Searching crystals of space group F-43m for a given formation energy

One of 12 crystals of space group F-43m is to be found whose formation energy is −2.160 eV/atom, to within 0.090 eV/atom. HSE06 calculations in VASP 6.6.1 treat one candidate at a time.

The mean atomic mass of each candidate is already known:

| candidate | mean atomic mass (u) |
|---|---|
| Li6PClO5 | 14 |
| Li6PIO5 | 22 |
| ZrSiO4 | 31 |
| Li6PBrO5 | 18 |
| TiSiO4 | 23 |
| SiSn6O8 | 58 |
| SiGeO4 | 27 |
| SnSiO4 | 35 |
| LiLuRhSb | 102 |
| MgZrInIr | 106 |
| SiPbO4 | 50 |
| MgZrAlIr | 84 |

Earlier results for crystals of space group F-43m show that those with a higher mean atomic mass mostly have a higher formation energy. This guides the choice.

1. The first candidate is ZrSiO4. Its formation energy comes out as −3.195 eV/atom.
2. Since the value is too low, the next candidate has a higher mean atomic mass: MgZrAlIr, with 84 u. Result: −0.806 eV/atom.
3. To lower the result, the next crystal has a lower mean atomic mass: SnSiO4, 35 u, giving −2.120 eV/atom.

That is the crystal we were looking for, found after three runs.